The aim is to find the share of C replaced by Si at which the mean nearest-neighbour distance of C (diamond) comes to 2.359 Å, within 0.040 Å. Calculations with Tersoff in LAMMPS 22 Jul 2025 are used for this. The runs are restricted to the settings 0, 50, 87.5 and 100 %. Intermediate values cannot be computed.

Starting at 87.5 %, the result is 2.092 Å.

Since the result lies below the target and the direction is not yet known, a second run is made at 100 %, giving 2.351 Å. The target is 2.359 Å, and this result falls within the tolerance. The search ends after two runs.